At which biaxial strain in the (001) plane does the minimum direct gap of LiI (rock salt) reach 4.362 eV, within 0.008 eV? Calculations with PBEsol in VASP are used to answer this question. Calculations are available only at the following settings: -1.5, -0.75, 0, +0.75 and +1.5 %.

An initial run is made at +1.5 %, and it gives 4.245 eV. With the extreme setting of the first run giving too low a result, every remaining candidate lay on a single side of it. Of these, +0.75 % was tried next, and the calculation returned 4.302 eV. A straight line through the previous two results meets the target at approximately −0.04 %. Running at the nearest available setting, 0 %, gives 4.360 eV. With this result inside the tolerance, the search is complete after three runs.